My question here is which of 10 crystals of space group P4/mmm reaches a density of states near the Fermi level of 1.0 states/eV per atom, with a tolerance of 0.1 states/eV per atom. I answered it by calculating candidates one after another with RPBE in Elk. The geometries come from an earlier relaxation with PBE.

For each candidate the mean atomic mass is already known. It is listed in the following table.

```
candidate	mean atomic mass (u)
NbGaCo2	70.12
CdCuO2	51.99
GaAgTeSe	96.04
TiNbCo2	64.66
Ti6PdPt	73.59
Al2NiRh	53.89
Ta6PdPt	173.40
PdPtW6	175.57
CaCuO2	33.91
NbAlCo2	59.44
```

Earlier results for crystals of space group P4/mmm show that those with a higher mean atomic mass mostly have a higher density of states near the Fermi level. I use this to guide the choice of the next candidate.

For TiNbCo2, the first candidate, I obtain 0.7 states/eV per atom. This is too low, so I turned to a crystal with a higher mean atomic mass: GaAgTeSe, whose mean atomic mass is 96.04 u. It gives 0.4 states/eV per atom. With GaAgTeSe the value went the wrong way, against the expected tendency. Clearly the mean atomic mass does not settle the matter alone, and the search goes on. As the value is too low, I went on to Ta6PdPt, whose mean atomic mass of 173.40 u is higher. The calculation gives 1.0 states/eV per atom. With this, I have found the crystal sought. The search took three runs.